To find, among 13 crystals of two elements, the one with a minimum direct gap of 1.970 eV, within 0.100 eV, I calculated the candidates one by one using PBEsol in GPAW with local orbitals. Before these calculations, the structures were relaxed with r2SCAN. I started from the known mean atomic mass of each candidate, listed in the table below.

```
candidate       mean atomic mass (u)
SiC (wurtzite)                  20.0
TiO2 (Pbca)                     26.6
CaH2 (Pnma)                     14.0
CuP2 (P2_1/c)                   41.8
GeO2 (Pbca)                     34.9
ZnS (P6_3mc)                    48.7
Si3Ge2 (C2/m)                   45.9
SiGe (Ama2)                     50.4
Si5Ge3 (Pmm2)                   44.8
Cu2O (Pn-3m)                    47.7
SiO2 (C222_1)                   20.0
GeTe (R3m)                     100.1
Si7Sn (I-42m)                   39.4
```

Earlier results for crystals of two elements show that those with a higher mean atomic mass mostly have a smaller minimum direct gap, and I used this to guide the choice.

1. For CaH2, the first one I calculated, the result was 3.565 eV.
2. Since the result was above the target, I moved to Si7Sn, with a higher mean atomic mass of 39.4 u, and got 0.592 eV.
3. The last two results, joined by a straight line, point to a mean atomic mass of about 27.6 u. Among the remaining crystals TiO2 is closest, with 26.6 u, and it gave 2.209 eV.
4. A straight line through the last two results puts the target at a mean atomic mass of about 28.5 u. Of the crystals left, GeO2 comes nearest, at 34.9 u, and it gave 1.966 eV.

That matches 1.970 eV, so this crystal is the one the search was after.